The task is to find the share of Te replaced by S at which CdTe (rock salt) has a volume per atom of 23.3 Å³, to within 0.4 Å³, using calculations with PET-OMat-S in UPET. Only 0, 25, 50, 75 and 100 % are available as settings for the runs, and any answer must be chosen from among them.

A first run at 0 % gives a value of 28.9 Å³.

Since the first run already sat at an end of the range and came out too high, the search can only move the other way. 25 % gives 27.0 Å³.

The linear estimate based on the last two runs is about 74 %. Since 75 % is the nearest setting we have, we run there and find 23.1 Å³.

The result is within the accepted tolerance, so we can stop.